# Finding the pressure that gives La2ScAl3O9 (Cmmm) a chosen volume per atom

Here we search for one setting. What pressure brings the volume per atom of La2ScAl3O9 (Cmmm) to 10.41 Å³? We accept any result within 0.04 Å³. The runs use GPAW 26.7.0 with PBE. Runs are possible at 0, 2, 4 and 8 GPa, and at no other setting.

First try: 0 GPa. This gives 10.69 Å³. So far the value is too high. Since pressure lowers the volume per atom, the search moves to 4 GPa. That run gives 10.48 Å³.

That step helped, but not enough. We take the next one in the same direction, to 8 GPa. It returns 10.29 Å³. No setting reaches the target. The target of 10.41 Å³ lies between the results for 4 GPa and 8 GPa, which are neighbours, but neither is within the tolerance. The closest is 4 GPa, with 10.48 Å³. A straight line between the two results reaches the target at about 5.5 GPa.

All runs are collected in the following table. They appear in the order in which they were done.

\begin{tabular}{lr}
\hline
pressure (GPa) & volume per atom (Å³) \\
\hline
0 & 10.69 \\
4 & 10.48 \\
8 & 10.29 \\
\hline
\end{tabular}